## Finding the biaxial strain in the (110) plane that gives GaAlAs2 (P-4m2) a target band gap

Goal: a band gap of 0.69 eV (tolerance 0.01 eV) for GaAlAs2 (P-4m2), by adjusting the biaxial strain in the (110) plane. Method: LDA in FLEUR. I took the structures from an earlier relaxation at the PBE level. The available settings are limited to -3, -1.5, 0, +1.5 and +3 %, and I have no runs at any other value.

The first run, at +3 %, gave 0.26 eV. I started at the end of the available range and got a value that was too low. That leaves only the settings on one side, and I continued with +1.5 %, which gave 0.45 eV. The linear estimate from the two latest runs is -0.4 %. Taking the nearest setting, 0 %, I obtained 0.65 eV. That moved toward the target but fell short. Going further, to -1.5 %, gave 0.69 eV. The result lies within the tolerance of the target, so no further runs are needed.